Setting the density of Sc4Al3InN8 (P2/m) by adjusting the share of Al replaced by Ga

We look for the share of Al replaced by Ga that brings the density of Sc4Al3InN8 (P2/m) to 5.372 g/cm³, allowing a deviation of 0.060 g/cm³. Each run uses r2SCAN in the unnamed plane-wave code. Calculations can only be carried out at the following settings: 0, 33.3, 66.7 and 100 %.

Starting at 100 %, we obtain 5.801 g/cm³.

Next comes 66.7 %, which gives 5.495 g/cm³. It is chosen because the first run, made at the extreme setting, gave a value that was too high, so only settings on the opposite side are left to try.

We are moving the right way but have not arrived yet, so we continue to 33.3 %. The result is 5.192 g/cm³.

No setting meets the target. The target of 5.372 g/cm³ falls between the results for 33.3 % and 66.7 %, two neighbouring settings, yet both miss it by more than the tolerance. The nearest result comes from 66.7 %, at 5.495 g/cm³, and a straight line between the two gives roughly 53 %.